SiGeO4 (Fmmm): the pressure is sought at which the lattice parameter c equals 13.193 Å within 0.050 Å. Runs use PBEsol in Quantum ESPRESSO. The available settings are limited to 0, 4, 8, 12 and 16 GPa.

The first run, at 0 GPa, gives 13.428 Å. The value is too high. Since pressure usually shortens the lattice parameters, the next setting is 8 GPa, which gives 13.019 Å. A straight line through the last two runs reaches the target at about 4.6 GPa. The nearest available setting, 4 GPa, gives 13.226 Å. This meets the target of 13.193 Å within tolerance, so no further runs are needed.